Here I look among 10 crystals of space group Pmc2_1 that contain silicon for one with a density of 9.59 g/cm³ within 0.08 g/cm³, calculating each candidate in turn with LDA in SIESTA. Below is the mean atomic mass of every candidate, known before the search.

| candidate | mean atomic mass (u) |
|---|---|
| ZrIrSi2 | 84.9 |
| CoPtSi2 | 77.5 |
| TiIrSi2 | 74.1 |
| CoNiSiGe | 54.6 |
| PdPtSi2 | 89.4 |
| TaIrSi2 | 107.3 |
| NiPtSi2 | 77.5 |
| NiPtSiGe | 88.6 |
| PdPtSiGe | 100.6 |
| VIrSi2 | 74.8 |

Earlier results for crystals of space group Pmc2_1 that contain silicon show that those with a higher mean atomic mass mostly have a higher density. I use this to choose the next candidate.

I start with CoNiSiGe, whose density comes out as 7.55 g/cm³.

Too low. I move to a higher mean atomic mass and choose CoPtSi2 (77.5 u), which gives 10.02 g/cm³.

Linear estimate: a mean atomic mass of about 73.5 u. Among the remaining crystals TiIrSi2 is closest, with 74.1 u, and I find 9.00 g/cm³.

The straight line through the last two results crosses the target at a mean atomic mass of about 76.1 u. I therefore calculate VIrSi2 (74.8 u), which gives 9.54 g/cm³.

With this I have found the crystal for the target of 9.59 g/cm³ after four runs.